Target: an elastic constant C44 of 59.85 GPa ± 4.00 GPa, sought among 13 crystals that contain aluminium. Each candidate is a separate SevenNet-l3i5+D3(BJ) calculation in SevenNet. The table below lists the mean nearest-neighbour distance of each candidate, taken from earlier calculations.

<table>
<tr><th>candidate</th><th>structure</th><th>mean nearest-neighbour distance (Å)</th></tr>
<tr><td>ScAlO3</td><td>R3c</td><td>1.9185</td></tr>
<tr><td>AlInCu2Te4</td><td>I-4</td><td>2.5994</td></tr>
<tr><td>Al2Cd2Se5</td><td>P-3m1</td><td>2.5015</td></tr>
<tr><td>Al6Cd4SO12</td><td>I-43m</td><td>1.8769</td></tr>
<tr><td>Al2GaInO6</td><td>R3</td><td>1.9145</td></tr>
<tr><td>Al4In4Sb4AsP3</td><td>R3m</td><td>2.5007</td></tr>
<tr><td>LaSc2AlO6</td><td>R3</td><td>2.0040</td></tr>
<tr><td>Al4TeSeS2</td><td>P3m1</td><td>2.4421</td></tr>
<tr><td>Al2AsP</td><td>R3m</td><td>2.3798</td></tr>
<tr><td>AlGaIn2O6</td><td>P-6m2</td><td>1.9721</td></tr>
<tr><td>AlIn3P4</td><td>P3m1</td><td>2.4762</td></tr>
<tr><td>Al4Se3S</td><td>P3m1</td><td>2.4213</td></tr>
<tr><td>Sc2AlInO6</td><td>P-6m2</td><td>2.0033</td></tr>
</table>

Earlier results for crystals that contain aluminium show that those with a larger mean nearest-neighbour distance mostly have a lower elastic constant C44, and this guided the choice of candidates.

First candidate: AlIn3P4, 28.13 GPa. With the result too low, the next choice is Al2AsP, which has a smaller mean nearest-neighbour distance (2.3798 Å). The calculation gives 30.49 GPa. To bring the value up, a candidate with a smaller mean nearest-neighbour distance is needed. LaSc2AlO6, whose mean nearest-neighbour distance is 2.0040 Å, gives 68.13 GPa. The search ended without a match. On the results gathered and the rule that guided the search, the wanted crystal should have a mean nearest-neighbour distance between 2.0040 Å and 2.3798 Å, but none of the untried candidates falls in that range. The closest result was that of LaSc2AlO6, at 68.13 GPa.